## MoSnS4 (single layer): adjusting biaxial strain in its plane to reach a given work function

At what biaxial strain in its plane does the work function of MoSnS4 (single layer) reach 6.005 eV, within 0.007 eV? We answer this with PBEsol calculations in SIESTA 5.4.2. The settings open to us are limited to -1, 0, +1 and +2 %.

Starting at 0 %, we obtain 5.960 eV.

Too low, but a single run gives no direction, so we added a run at +2 %. It gives 6.041 eV.

Linearly, the target should lie near +1.1 %. The closest setting available is +1 %, and it gives 6.004 eV.

Close enough to 6.005 eV, so the search is complete.